### Searching crystals that contain palladium for a target transverse speed of sound

Find one of 12 crystals that contain palladium whose transverse speed of sound is 2.33 km/s, within 0.02 km/s. You compute the candidates one after another using EAM in LAMMPS 22 Jul 2025. The following table shows, for each candidate, the mean nearest-neighbour distance that earlier calculations report.

| candidate | structure | mean nearest-neighbour distance (Å) |
|---|---|---|
| Pd3Pt2 | C2/m | 2.7240 |
| FeNi2Pd | P4/mmm | 2.5853 |
| Co3Pd3PtW | P-4m2 | 2.6654 |
| Co2Ni3Pd2Pt | Pmm2 | 2.5468 |
| Fe2NiPd | P3m1 | 2.5494 |
| CoNiPd | I4mm | 2.5322 |
| Fe3Pd | P-6m2 | 2.5700 |
| Co3Pd3Pt2 | P4mm | 2.5836 |
| CoNi2Pd2 | R3m | 2.5798 |
| Ni2Pd | CdI2 type | 2.5278 |
| Ag2AuPd | Pmm2 | 2.8149 |
| PdPt3 | Pmmm | 2.7530 |

Past results for crystals that contain palladium guide the search. In these crystals a larger mean nearest-neighbour distance mostly means a lower transverse speed of sound. CoNi2Pd2 comes first, with a transverse speed of sound of 2.29 km/s. The value is too low. Next is Fe3Pd, whose mean nearest-neighbour distance of 2.5700 Å is smaller, and the result is 2.13 km/s. The rule of thumb fails for Fe3Pd, whose result lies further from the target. Other factors besides the mean nearest-neighbour distance matter, and the search continues. To raise the value, you take Ni2Pd, with a smaller mean nearest-neighbour distance (2.5278 Å), and obtain 2.32 km/s. The value is close enough to 2.33 km/s, so this crystal is the answer.